Suppose we need a crystal with a maximum zone-centre phonon frequency without LO shift of 291 cm⁻¹, within 20 cm⁻¹, from a set of 10 crystals that contain titanium. Calculations with MACE-MPA-0 in MACE are done for one candidate after another.

The following table gives the volume per atom of the candidates, as found in earlier calculations.

| candidate | structure | volume per atom (Å³) |
|---|---|---|
| TiMoC2 | P4/mmm | 10.3 |
| MgTi4CdO8 | F-43m | 11.7 |
| TiTa2CN2 | Pm | 11.4 |
| CaTiO3 | R3m | 12.0 |
| Hf2TiMoSi2 | P2_1/m | 16.7 |
| Ti12TlSnPb2 | P-6m2 | 18.4 |
| BaTiAl2O6 | P4/mmm | 10.7 |
| HfTi3Se8 | Cmmm | 21.2 |
| TiNbSi2Ge2 | F222 | 15.3 |
| SrTiO3 | R3m | 12.4 |

Since earlier results for crystals that contain titanium show that a larger volume per atom mostly goes with a lower maximum zone-centre phonon frequency without LO shift, this trend serves as a guide in the search.

1. The search opens with TiTa2CN2, whose maximum zone-centre phonon frequency without LO shift is 601 cm⁻¹.
2. The result is too high. Following the rule of thumb, we pick Hf2TiMoSi2, which has a larger volume per atom of 16.7 Å³, and obtain 352 cm⁻¹.
3. Joining the two most recent results by a straight line, the target should lie at a volume per atom of roughly 18.0 Å³. We therefore try Ti12TlSnPb2 (18.4 Å³) and obtain 191 cm⁻¹.

Here the search comes to an end without success. According to the guiding rule and the values computed so far, the wanted crystal should have a volume per atom from 16.7 Å³ to 18.4 Å³, but no untried candidate lies in that range. The nearest result was that of Hf2TiMoSi2, 352 cm⁻¹.